Looking through crystals that contain germanium for a given maximum zone-centre phonon frequency without LO shift

So here's the problem: of 11 crystals that contain germanium, which one has a maximum zone-centre phonon frequency without LO shift of 362.5 cm⁻¹, to within 20.0 cm⁻¹? We'll compute the maximum zone-centre phonon frequency without LO shift one candidate at a time, with SevenNet-l3i5 in SevenNet.

The mean atomic mass of every candidate is known in advance, so here it is.

```
candidate,structure,mean atomic mass (u)
Ge4SeS3,C2/m,58
MnPtGe,P6_3/mmc,108
MgAu4Ge,P-6m2,147
CoIrSiGe,P2_1,88
ZnRu2Ge,P4/mmm,85
TiNbSi2Ge2,C2,57
MgAg4Ge,P-6m2,88
Co2Pd2Si3Ge,Pm,61
ZrNbGe2O6,P4/mmm,43
HfSi5Ge6,C2,63
ZnCr4GeC2,P-6m2,46
```

The choice is guided by earlier results for crystals that contain germanium, in which a higher mean atomic mass mostly came with a lower maximum zone-centre phonon frequency without LO shift. For the first run we take ZrNbGe2O6 and get 742.4 cm⁻¹. Too high. We go to a higher mean atomic mass and take MnPtGe, whose mean atomic mass is 108 u. That gives 219.2 cm⁻¹. The result is below the target, so we pick a crystal with a lower mean atomic mass, namely ZnRu2Ge at 85 u, and get 224.5 cm⁻¹. The value is below the target, so we move to Co2Pd2Si3Ge, with its lower mean atomic mass of 61 u. It gives 373.1 cm⁻¹. This is close enough to the target of 362.5 cm⁻¹, so the search can stop with this crystal.